## Selecting among crystals that contain oxygen by Young's modulus

The runs below search 9 crystals that contain oxygen for one with a Young's modulus of 218.8 GPa, within 8.0 GPa. Candidates are taken in turn, and each is calculated with MACE-MPA-0 in MACE. Values of the volume per atom for all candidates, taken from earlier calculations, appear in the following table.

| candidate | structure | volume per atom (Å³) |
|---|---|---|
| NaLi2C3N3O3 | Cm | 13.19 |
| KBaHfNbO6 | F-43m | 14.14 |
| SiGeS2O2 | Cmmm | 13.52 |
| Bi2TeO6 | R-3 | 16.43 |
| Ti3GeO8 | C2/m | 10.44 |
| NaLiIn2O2 | P4/mmm | 15.39 |
| MgZnGa2In2O8 | Pm | 12.15 |
| SrCaZr2O6 | Fm-3m | 14.59 |
| HfGeO4 | Pc | 10.71 |

In earlier results for crystals that contain oxygen, a lower Young's modulus mostly appears together with a larger volume per atom, and the search used this relation to decide which candidates to calculate.

1. For NaLi2C3N3O3, the first crystal tried, the result is 18.3 GPa.
2. Since the value lies below the target, the search moves to a smaller volume per atom and takes Ti3GeO8 (10.44 Å³), which yields 271.2 GPa.
3. The last two results, joined by a straight line, point to a volume per atom of about 11.01 Å³. Since HfGeO4 comes nearest among those left, with 10.71 Å³, it is calculated next and gives 218.0 GPa.

This crystal is therefore the one the search was looking for, found after three runs.